The goal is a density of 15.32 g/cm³, within 0.40 g/cm³. We test 10 crystals that contain copper one by one, using SevenNet-l3i5 in SevenNet 0.13.0. The table lists the mean atomic mass of each candidate, which is already known.

```
candidate	structure	mean atomic mass (u)
CoCuRhIr	P3m1	104.4
LiCu2F6	P321	27.6
V2FeCuO7	C2	30.3
ZnCu2O3	P-3m1	40.1
CuPt	WC type	129.3
CuSnO3	R32	46.1
AlCu3	Pmmm	54.4
Al3CoNiCu	Amm2	43.7
Cu2NF	P-4m2	40.0
Al4CuRu	P4/mmm	45.4
```

The choice follows a trend from earlier results for crystals that contain copper: where the mean atomic mass is higher, the density is mostly higher.

We start with CuSnO3. It gives 6.52 g/cm³. Since the value is too low, we try CuPt. Its mean atomic mass of 129.3 u is higher. The result is 15.31 g/cm³. It meets the target within the tolerance. The search ends after two runs.